The runs below search for the biaxial strain in the (001) plane that gives ZnS (zinc blende) a volume per atom of 19.57 Å³, allowing 0.03 Å³ either way. They were done with r2SCAN in VASP. The data set contains runs for -1.5, 0, +1.5 and +3 %, and for no other settings.

The first setting tried is −1.5 %, and the result is 19.32 Å³.

The value so far is too low. Since stretching a crystal usually gives it more volume, the next run uses 0 %, which gives 19.56 Å³.

This is within the tolerance, and the search ends after two runs.